Finding a target band gap among crystals of four elements

Using HSE06 in the unnamed code, we calculate the band gap of 14 crystals of four elements one by one until one reaches 2.309 eV, within 0.100 eV. All structures were first relaxed with r2SCAN. Only then were the listed properties calculated, with a different method.

The mean atomic mass of each candidate is already known and is listed in the table below.

```
candidate    structure  mean atomic mass (u)
ZnSn2Pb3Te6       C2/m                 140.8
MgSnPb2Te4        P2/m                 133.5
Pb4Te2SeS       P4/mmm                 149.4
MgSn2Pb3Te6       C2/m                 137.4
Ga2InAs2P         P3m1                  72.5
ZrTaMoSi6           P2                  59.6
Ga2TlCuTe4       I-42m                 114.7
TaWSi2Ge2         Cmmm                  94.4
TaV2MoGe2         P4mm                  87.3
Sc2GaIn2N5        C2/m                  45.9
Si3GeSn2N8          Pm                  36.2
SrMg2AlIn         I4mm                  55.6
ZnCu2GeS4          I-4                  49.2
AlGa3As2P2         R3m                  56.0
```

To choose among the candidates, we use what earlier results for crystals of four elements show: a higher mean atomic mass mostly comes with a smaller band gap. The search starts with Si3GeSn2N8, which gives 3.416 eV. Since the result lies above the target, we turn to a crystal with a higher mean atomic mass. This is Ga2InAs2P, at 72.5 u, and it gives 0.844 eV. The last two points, on a straight line, reach the target at a mean atomic mass near 51.8 u. The nearest candidate still untried is ZnCu2GeS4 (49.2 u), which gives 1.905 eV. A linear estimate through the last two results gives a mean atomic mass of about 40.3 u. Next is Sc2GaIn2N5, with 45.9 u, the closest among the remaining candidates. The result is 2.524 eV. After four runs, the search ends without a match. The results so far and the rule that guided the search place the wanted crystal at a mean atomic mass between 45.9 u and 49.2 u, yet none of the untried candidates falls in that range. The closest result was that of Sc2GaIn2N5, at 2.524 eV.